Which of 12 crystals of three elements has a degree of spin polarisation near the Fermi level of 22 %, within 2 %? Calculations with PBE+D2 in Quantum ESPRESSO 7.5 are run for one candidate at a time. The geometries used here come from an earlier relaxation with PBEsol. For each candidate the mean atomic mass is known in advance, as listed below.

```
candidate	structure	mean atomic mass (u)
Co8SiN	P-42m	51
LiMnPd2	Heusler	69
MnPd2As	Heusler	86
MnPd2Sb	Heusler	97
MnCuPd2	Heusler	83
FeCoNi	P3m1	58
ZnFe3C	Pm-3m	49
CaMn2S3	P-3m1	41
CoNi2Cu	R3m	60
Ni2CuRu	R3m	71
Co8GeN	P-42m	56
CaMn2Se3	P-3m1	64
```

In crystals of three elements, the degree of spin polarisation near the Fermi level and the mean atomic mass have mostly varied in opposite directions in earlier results. The search relies on this tendency when choosing candidates.

The search starts with CaMn2S3, which gives 37 %.

This result is too high. A crystal with a higher mean atomic mass is taken next. This is Co8SiN, with a mean atomic mass of 51 u, and it gives 27 %.

The last two results define a straight line that meets the target at a mean atomic mass near 56 u. The candidate Co8GeN, with 56 u, comes closest. The calculation gives 36 %.

Contrary to the expected trend, Co8GeN takes the value further from the target. This shows that the mean atomic mass is not the only factor. The search continues. Since the result is too high, a candidate with a higher mean atomic mass is chosen. CaMn2Se3 has a mean atomic mass of 64 u and gives 23 %.

This crystal is therefore the one sought, and the search ends.